The question was which of 13 crystals that contain silicon would give a minimum direct gap of 1.81 eV, with a tolerance of 0.20 eV. Candidates were calculated one after the other with PW91 in GPAW 26.7.0. The calculations started from crystal structures that had been relaxed with PBEsol.

The known mean atomic mass of each candidate is given below.

<table>
<tr><th>candidate</th><th>structure</th><th>mean atomic mass (u)</th></tr>
<tr><td>ZnCdSi2O6</td><td>R3</td><td>33.00</td></tr>
<tr><td>Si7SnC8</td><td>P3m1</td><td>25.71</td></tr>
<tr><td>HfTi2SiO8</td><td>P2/m</td><td>35.86</td></tr>
<tr><td>Al2SiO5</td><td>Pnnm</td><td>20.26</td></tr>
<tr><td>Mg2Si</td><td>antifluorite</td><td>25.56</td></tr>
<tr><td>Si5Sn</td><td>Imm2</td><td>43.19</td></tr>
<tr><td>Zr2SiGeO8</td><td>P3m1</td><td>34.26</td></tr>
<tr><td>SiO2</td><td>C222_1</td><td>20.03</td></tr>
<tr><td>HfTiSi2O8</td><td>I-4m2</td><td>34.21</td></tr>
<tr><td>YScSi2O7</td><td>C2</td><td>27.46</td></tr>
<tr><td>HfSiSn2O8</td><td>P2/m</td><td>47.67</td></tr>
<tr><td>SiC7</td><td>P3m1</td><td>14.02</td></tr>
<tr><td>SiO2</td><td>P3_121</td><td>20.03</td></tr>
</table>

For crystals that contain silicon, earlier results had shown that the mean atomic mass and the minimum direct gap mostly moved in opposite directions, with a higher mean atomic mass giving a smaller minimum direct gap. We relied on this when choosing.

The search began with SiO2 (P3_121). Its minimum direct gap was calculated as 6.20 eV. With the result too high, we chose Si5Sn, whose mean atomic mass of 43.19 u was higher. Its calculation gave 0.59 eV. A linear estimate based on the last two results gave a mean atomic mass of about 38.15 u. HfTi2SiO8, with 35.86 u, came nearest of the candidates left and gave 1.72 eV. With this result close enough to 1.81 eV, the search among the crystals was complete.